### Tuning the change in volume per atom of CaMg3H8 (Immm) by pressure

At which pressure does the change in volume per atom of CaMg3H8 (Immm) come to −3.3 %, within 0.4 %? We answer this with calculations using MACE-MPA-0 in MACE. We restrict the calculations to the settings 1.5, 3, 4.5 and 6 GPa, since the setup admits no others.

We begin with a run at 4.5 GPa. It gives −8.2 %.

Too low. A single run gives no direction, so we add a run at 6 GPa, which yields −10.3 %.

A linear estimate from the last two runs places the target near 1.0 GPa. We run at 1.5 GPa, the closest setting available, and obtain −3.2 %.

This lies within the tolerance, and the search ends after three runs.